A target band gap among crystals that contain germanium

A band gap of 1.2 eV, within 0.2 eV, is sought among 9 crystals that contain germanium. Candidates are calculated one after another with HSE06 in VASP. All structures were first relaxed with r2SCAN. The values were then calculated on these structures.

The table lists the candidates with their known mean atomic mass.

| candidate | structure | mean atomic mass (u) |
|---|---|---|
| In2CdGeP4 | I-42m | 67 |
| Ge4TeS3 | R-3m | 64 |
| Si2GeO6 | C2 | 25 |
| Ge2SnO6 | C222 | 40 |
| Si4Ge | I-4m2 | 37 |
| Si2Ge | I4_1/amd | 43 |
| SiGe11 | Cm | 69 |
| BaAlGeF | P4/nmm | 64 |
| Si2GePbO8 | P3m1 | 39 |

For crystals that contain germanium, earlier results link a higher mean atomic mass with a smaller band gap in most cases. The choice of the next candidate followed this rule. SiGe11 is calculated first. Its band gap comes out as 0.9 eV. The result is below the target. So the next candidate has a lower mean atomic mass: Ge4TeS3, at 64 u. It gives 0.4 eV. For Ge4TeS3, the value went the wrong way. So the mean atomic mass alone does not decide the result. The search goes on. We are below the target, so we go to Si2Ge, whose mean atomic mass is lower at 43 u. This gives 1.1 eV. This is the crystal that was looked for. No further crystals were checked.